**Finding the pressure at which Al3InAs4 (P2/m) reaches a target lattice parameter c**

At which pressure does the lattice parameter c of Al3InAs4 (P2/m) reach 6.4590 Å, within 0.0100 Å? This section answers the question with PET-OMAD-S calculations in UPET 0.3.1. Calculations are available only at 0, 2.5, 5 and 7.5 GPa.

Beginning at 0 GPa, the calculation returns 6.5990 Å.
It is known that pressure usually shortens the lattice parameters. Given a result that is too high, the search continued with 2.5 GPa, which gave 6.5258 Å.
From a linear estimate through the last two points, the target lies at about 4.8 GPa. The next run therefore uses 5 GPa and gives 6.4643 Å.
With this result inside the tolerance, the search is complete.